For CdPbTe2 (I4/mcm), we search for the pressure that brings the volume per atom to 28.67 Å³, allowing a deviation of 0.10 Å³. All runs use PBE in GPAW. Only the following settings are available for runs: 0, 1.5, 3 and 4.5 GPa.

A first calculation at 0 GPa yields 30.64 Å³. Our current result is too high. We know that pressure lowers the volume per atom, and this tells us to move to 3 GPa. There the value is 28.62 Å³. Since this is within the tolerance, the search is finished after two runs.